## Locating a crystal with a given formation energy among crystals that contain lanthanum

In this exercise, the formation energy of 14 crystals that contain lanthanum is calculated one candidate at a time, using PBE in the unnamed code, until one comes within 0.1000 eV/atom of −0.6515 eV/atom. The mean atomic mass needs no calculation, as it is known for all candidates. It is shown in the table below.

```
candidate              mean atomic mass (u)
CsLaZrHfO6 (Amm2)                     63.75
LaAs (NiAs type)                     106.92
LaF3 (Pnma)                           48.98
LaSc3N4 (Pm-3m)                       41.23
LaOF (R-3m)                           57.97
KLaHf2O6 (Pmm2)                       63.10
La3Ga2TlPd3 (P-6)                    119.98
La5In3 (P6_3/mcm)                    129.88
NaCa2LaTi4O12 (P-42m)                 31.28
LaAl3Ag (I4mm)                        65.55
La2BeSb2Se (P-6m2)                   101.55
CaLa2CdAg4 (P4/mmm)                  107.72
LaGd3O6 (Pm)                          70.67
Ba2LaTaO6 (R-3)                       69.05
```

Among crystals that contain lanthanum, a higher mean atomic mass has mostly gone with a higher formation energy in earlier results. This helps us decide which candidate to try. The search begins with La5In3, for which the result is −0.3631 eV/atom. To bring the value down, we pick a crystal with a lower mean atomic mass: La3Ga2TlPd3, at 119.98 u. This gives −0.6204 eV/atom. The target of −0.6515 eV/atom is met within the tolerance, so this is the crystal we wanted.